Adjustment of strain along [001] under uniaxial stress to reach a chosen volume per atom for MnCd3O4 (Pm-3m)

The aim is to find the strain along [001] under uniaxial stress that brings the volume per atom of MnCd3O4 (Pm-3m) to 12.474 Å³ within 0.005 Å³, using PBEsol calculations performed in VASP. The available runs are restricted to the settings -4.5, -3, -1.5 and 0 %.

The first run, at -3 %, gives 12.433 Å³. The last value was too low. Because stretching a crystal usually gives it more volume, the search continued at 0 %, where the value is 12.518 Å³.

Drawing a straight line through the two most recent results gives about -1.6 % for the target. The run at -1.5 %, the nearest available setting, gives 12.472 Å³. With this result the target of 12.474 Å³ is met within the tolerance, and the search ends.